# Finding the biaxial strain in the (0001) plane at which GaIn3Sb2P2 (R3m) reaches a given mean nearest-neighbour distance

Problem: find the biaxial strain in the (0001) plane for which the mean nearest-neighbour distance of GaIn3Sb2P2 (R3m) equals 2.6206 Å within a tolerance of 0.0020 Å. Calculations use rev-vdW-DF2 in CP2K 2026.2. Consider only 0, +1.2, +2.4 and +3.6 %, since runs at any other setting are not possible here.

At 0 %, the calculation yields 2.6079 Å. The current result is too low. It is known that stretching a crystal usually moves its atoms apart. The search therefore moves to +2.4 %, which gives 2.6262 Å. The line through the two most recent results meets the target at roughly +1.7 %. Rounded to an available setting, this is +1.2 %, giving 2.6167 Å. The search ends without a setting that meets the target 2.6206 Å. The results for the neighbouring settings +1.2 % and +2.4 % bracket it, yet both lie outside the tolerance. Setting +1.2 % comes closest, with 2.6167 Å. By linear interpolation, the target would be reached at about +1.7 %.